For Zr2HfO6 (Immm), the pressure is sought at which the lattice parameter a equals 3.5133 Å within 0.0030 Å. The search uses PBEsol as implemented in VASP. The available runs are restricted to 0, 4, 8, 12 and 16 GPa.

Starting at 8 GPa yields 3.5377 Å.

It is known that pressure usually shortens the lattice parameters. With the present value too high, the search therefore moves to 12 GPa, which returns 3.5221 Å.

The last two points, joined by a straight line, meet the target at around 14.3 GPa. Taking the nearest available setting, 16 GPa, the result is 3.5074 Å.

Linear interpolation between the results for 12 GPa and 16 GPa reaches the target of 3.5133 Å at about 14.4 GPa, which is not an available setting. Neither neighbour lies within tolerance, and the nearer result is that of 16 GPa, at 3.5074 Å.